Searching among crystals that contain aluminium for a wanted minimum direct gap

Here we search 10 crystals that contain aluminium for one with a minimum direct gap of 1.7 eV, with a tolerance of 0.2 eV. Each step is an MS1 calculation in VASP for a single candidate.

From earlier calculations, we already know the mean nearest-neighbour distance of each candidate. They are listed here.

```
candidate          mean nearest-neighbour distance (Å)
Sc3AlN4 (Cmmm)                                    2.19
Al2GeSe (I-42d)                                   2.47
AlN (wurtzite)                                    1.89
Al6SbAs3P2 (P3m1)                                 2.45
LaAlSe3 (R-3c)                                    2.63
Sc3AlInN5 (R3m)                                   2.22
AlGa2Ag3O6 (C2/m)                                 1.98
AlAuTe2 (I-42d)                                   2.67
Al2Ru (Fddd)                                      2.57
LaAlO3 (R-3c)                                     2.02
```

A useful pattern from earlier results: among crystals that contain aluminium, a larger mean nearest-neighbour distance mostly comes with a smaller minimum direct gap. We will use this as a guide.

First up is LaAlO3, for which we obtain 4.6 eV. The result is above the target. Following the rule of thumb, we move to a larger mean nearest-neighbour distance and choose Al2Ru (2.57 Å), which gives 1.3 eV. If the mean nearest-neighbour distance and the result were linked by a straight line, the target would sit at about 2.50 Å. We choose Al2GeSe, whose mean nearest-neighbour distance of 2.47 Å is closest, and get 1.8 eV. We are now close enough to the target of 1.7 eV, and this crystal is the one we wanted.